Using PBE calculations in CP2K, one crystal at a time, we look among 13 crystals that contain selenium for a formation energy of -0.606 eV/atom, within 0.040 eV/atom. The table below gives the mean atomic mass of each candidate, which is known in advance.

```
candidate,structure,mean atomic mass (u)
Hg4Te2SeS,P2/m,146
ScCuSeO,Pmm2,51
In6Se7,P2_1/m,96
Bi8Se3S,P3m1,162
Mg4TeSe2S,I-42m,52
Ge3Sn2Se5,C2/m,85
Li6Hf2Se7,C2/c,63
Zn6TeSe5,P3m1,76
Zn3HgSe2S2,Pmm2,77
GaTlSe2,I222,108
Ti2SeS,P-6m2,52
Ta2SeS,P-6m2,118
K3PSe2S2,Fmm2,46
```

Earlier results give a useful hint here. For crystals that contain selenium, a higher mean atomic mass mostly goes together with a higher formation energy, so we can use the mean atomic mass of each candidate to guide the choice. The first candidate is Ti2SeS, and its formation energy comes out as -1.284 eV/atom. Since the result is too low, we choose GaTlSe2, whose mean atomic mass of 108 u is higher. The calculation gives -0.350 eV/atom. From a linear estimate through the last two results, the target should lie at a mean atomic mass near 93 u. Of the candidates still open, In6Se7 at 96 u is nearest. It gives -0.496 eV/atom. A straight line through the last two results puts the target at a mean atomic mass of about 87 u. Of the candidates left, Ge3Sn2Se5 comes nearest with 85 u, and it gives -0.294 eV/atom. Contrary to our rule of thumb, Ge3Sn2Se5 takes us further from the target. Clearly the mean atomic mass does not decide everything, and the search goes on. We are above the target and therefore move to a lower mean atomic mass. For Li6Hf2Se7, at 63 u, we find -1.278 eV/atom. Joining the last two results by a straight line, we expect the target near a mean atomic mass of 78 u. The closest remaining candidate is Zn3HgSe2S2, at 77 u, which yields -0.616 eV/atom. This crystal is therefore the one we were looking for.